The target is a density of 5.5 g/cm³ for MgGeN2 (R-3m), within 0.1 g/cm³. To find the biaxial strain in the (0001) plane that gives it, runs with PBEsol in SIESTA 5.4.2 were made. Calculations can only be run at -1.5, 0, +1.5 and +3 %.

The search begins at +3 %, which gives 5.1 g/cm³. It is known that stretching a crystal usually lowers its density. As the current value is too low, the next setting is +1.5 %, and it gives 5.2 g/cm³. The last step went the right way but not far enough, so the next run is at 0 %, further on. It gives 5.3 g/cm³. At -1.5 %, beyond the last setting in the same direction, the result is 5.5 g/cm³. That is close enough to 5.5 g/cm³, so the search stops after four runs.